We sought which of 14 crystals that contain oxygen has a density of 3.989 g/cm³, within 0.200 g/cm³, calculating the density one candidate at a time with LAK in VASP.

The table below gives the known mean atomic mass for all candidates.

| candidate | structure | mean atomic mass (u) |
|---|---|---|
| LaHfNO2 | Pmma | 72.68 |
| SnO2 | fluorite | 50.24 |
| NaLaZr2O6 | I-42m | 44.03 |
| La2SO2 | P-3m1 | 68.38 |
| LuSc2AlO6 | P-6m2 | 38.79 |
| ZnO | rock salt | 40.69 |
| NaSiNO | R3m | 20.27 |
| ZnGe2O3 | C2/m | 43.11 |
| LiNbO3 | cubic perovskite | 29.57 |
| ZrHf2TiO8 | P-42m | 52.01 |
| Sr2TiBiO6 | Fm-3m | 52.81 |
| SiGeSn2O8 | Imm2 | 38.84 |
| Sr2ScNbO6 | I4/m | 40.91 |
| YScAl2O6 | P-3m1 | 28.38 |

In earlier results for crystals that contain oxygen, crystals with a higher mean atomic mass mostly had a higher density as well, which guides the selection here.

A first calculation for NaSiNO gives 2.045 g/cm³. As the result is too low, LuSc2AlO6 was taken next because of its higher mean atomic mass, 38.79 u, and it gives 5.237 g/cm³. A linear estimate from the last two results places the target near a mean atomic mass of 31.55 u. The closest remaining candidate is LiNbO3, with 29.57 u. It gives 3.968 g/cm³. With this result, the search has found the crystal it was looking for, after three runs.